Target: a shear modulus of 70.5 GPa (tolerance 2.0 GPa) among 10 crystals that contain oxygen. I run MACE-MPA-0 in MACE 0.3.16 on one candidate after another.

For each candidate the formation energy is already known from earlier calculations, as follows.

| candidate | structure | formation energy (eV/atom) |
|---|---|---|
| Y2TaAsO8 | Cm | -2.83 |
| La2HfTiO7 | Imma | -3.61 |
| ZrHfSiGeO8 | I-4 | -2.98 |
| BaSrCuO3 | Pmmm | -2.12 |
| Sr3HfTa2O9 | Cmmm | -3.17 |
| BaCu2B2O6 | I4/mcm | -2.04 |
| AlInCO | P6_3mc | -0.64 |
| PbBiSbO6 | P312 | -1.34 |
| MgZrAl2O6 | P4/mmm | -2.78 |
| LuTiSeO6 | P312 | -2.38 |

My choice follows earlier results for crystals that contain oxygen, in which a higher formation energy mostly came with a lower shear modulus.

First candidate: BaSrCuO3. Its shear modulus comes out as 46.0 GPa.

Below target, so I go to Y2TaAsO8, with a lower formation energy of -2.83 eV/atom, and get 70.0 GPa.

This crystal meets the target of 70.5 GPa, and the search is over.